## Finding the share of Ca replaced by Ba at which CaF2 (fluorite) reaches a target gap between filled and empty levels

The aim of this search is to find the share of Ca replaced by Ba at which the gap between filled and empty levels of CaF2 (fluorite) reaches 8.01 eV, within 0.04 eV. Each setting is checked by a calculation with r2SCAN in the unnamed plane-wave code. No runs can be made between the listed settings, which are 0, 6.25, 12.5 and 25 %.

The initial run is made at 12.5 % and returns 7.66 eV.

This is too low, and a single run does not show which way the setting should move, so a second run follows at 0 %. It gives 8.03 eV. The value is close enough to the target, and the workflow ends the search at this point.